The question here is which of 9 films that contain gallium has an electron affinity of 3.12 eV, to within 0.05 eV. We calculate the electron affinity for one candidate at a time with PBE0@PBE in GPAW. For the structures, we used geometries relaxed with PBE. The table below lists the band gap for each candidate, taken from earlier calculations.

| candidate | crystal structure | film | band gap (eV) |
|---|---|---|---|
| Al5Ga5Sb4As6(11-20) | – | 10 Å, Sb at the surface | 1.60 |
| Al2GaB3P3N3(10-10) | P31m | 9.6 Å | 3.05 |
| GaAlSb2(11-20) | P3m1 | 4.4 Å | 2.69 |
| GaP(10-10) | wurtzite | 6.7 Å | 2.97 |
| AlGa2InP4(010) | Cm | 5.9 Å | 1.90 |
| AlGaIn2N4(11-20) | P3m1 | 5.1 Å | 2.30 |
| AlGa3InP5(100) | – | 9 Å, In at the surface | 2.58 |
| AlGa2P3(010) | Imm2 | 11.7 Å | 2.54 |
| Al4GaAs2P3(100) | Imm2 | 4.0 Å | 3.49 |

For films that contain gallium, previous results suggest that the electron affinity is usually smaller when the band gap is larger. This steers the search.

We start with AlGa2InP4(010), which gives 4.34 eV.

The result is too high. Choosing a larger band gap, we take Al2GaB3P3N3(10-10), whose band gap is 3.05 eV, and get 2.86 eV.

From a straight line through the last two results, the band gap we want is about 2.85 eV. The nearest remaining candidate is GaP(10-10) (2.97 eV), giving 3.15 eV.

This is the crystal we were looking for, so the search ends here.